The mean nearest-neighbour distance of ZnSe (zinc blende) is to be brought to 2.464 Å, within 0.001 Å, by adjusting the biaxial strain in the (001) plane. Each setting is calculated with PET-OMat-S+D3(BJ) using UPET. Calculations are available only at the following settings: -2, -1, 0, +1 and +2 %.

A first calculation at 0 % gives 2.451 Å. It is known that stretching a crystal usually moves its atoms apart. With the current value too low, the next run therefore uses +1 % and returns 2.458 Å. The last two runs, joined by a straight line, point to about +1.9 %. The nearest setting that can be used is +2 %, giving 2.464 Å. That is close enough to 2.464 Å, and no further runs are made. In total three runs were needed.

Below, the runs set out above are listed in full, in the order in which they were made.

| strain (%) | mean nearest-neighbour distance (Å) |
|---|---|
| 0 | 2.451 |
| 1 | 2.458 |
| 2 | 2.464 |